Target: a minimum optical phonon frequency of 167.3 cm⁻¹ for Li2GaRh (F-43m), with a tolerance of 0.6 cm⁻¹. The setting to vary is the biaxial strain in the (001) plane, and the calculations use MACE-MPA-0 in MACE 0.3.16. The settings available for the runs are -2.4, -1.2, 0, +1.2 and +2.4 %, and no others.

We start at 0 % and get 166.1 cm⁻¹. This falls short of the target. A second run at −1.2 % shows how the value responds, giving 169.2 cm⁻¹. Neither −1.2 % nor 0 % gives a result within the tolerance, although the target of 167.3 cm⁻¹ lies between them and they are neighbours. The better of the two is 0 % with 166.1 cm⁻¹. A straight line through both results crosses the target near −0.5 %.